Calculations with PBE in CP2K serve to find the share of Sb replaced by P that brings the mean nearest-neighbour distance of InSb (I-4m2) to 2.7558 Å, to within 0.0100 Å. Calculations are available only at 0, 33.3, 66.7 and 100 %, so the answer must be chosen from these settings.

In the first run, at 66.7 %, the value obtained is 2.6595 Å. The result lies below the target, but one run cannot tell which way the setting should move. A run at 33.3 % gives 2.7610 Å. This meets the target of 2.7558 Å within the tolerance, and no further runs are needed.